The question here is at which biaxial strain in the (0001) plane the Fermi velocity of TaNbC2 (P-6m2) reaches 3.564 ×10⁵ m/s, within 0.010 ×10⁵ m/s. I answered it with PW91 calculations in Quantum ESPRESSO 7.5. The calculations can only be done at -2.4, -1.6, -0.8 and 0 %.

At 0 %, the first run gives 3.279 ×10⁵ m/s. The first result, taken at the outermost setting, was under the target. The search can only move one way from there, so -1.6 % followed, giving 3.462 ×10⁵ m/s. Following a straight line through the last two points, the target lies near -2.49 %. The next run is therefore at -2.4 %. It gives 3.560 ×10⁵ m/s. The result matches 3.564 ×10⁵ m/s within the tolerance. So the search stops after three runs.